### Finding the pressure that gives SiSn (I-4m2) a chosen lattice parameter a

In this search, the setting that changes is the pressure, and the goal is a lattice parameter a of 5.220 Å for SiSn (I-4m2), within 0.006 Å. All runs use LDA in SIESTA 5.4.2. The calculations can only be carried out at a fixed set of settings, namely 0, 2, 4 and 6 GPa.

Starting at 0 GPa, the calculation returns 5.298 Å. It is known that pressure usually shortens the lattice parameters. Because the result obtained so far is too high, the next run uses 4 GPa, and it yields 5.220 Å. That result lies within the tolerance, and the search ends here, after two runs.